The task is to find the biaxial strain in the (001) plane that gives GeO2 (rutile) a band gap of 1.554 eV within 0.010 eV. Each run is a revPBE calculation in GPAW. All geometries come from an earlier relaxation with PBEsol. Calculations can only be done at -1.5, -0.75, 0, +0.75 and +1.5 %.

I started at 0 %, which gives 1.399 eV.

This falls short of the target. A second run at +0.75 % is needed to see which way to move, and it gives 1.338 eV.

A linear estimate from the last two points puts the target near -1.91 %. The closest setting that can be run is -1.5 %, and it gives 1.549 eV.

With this result inside the tolerance, the search is complete after three runs.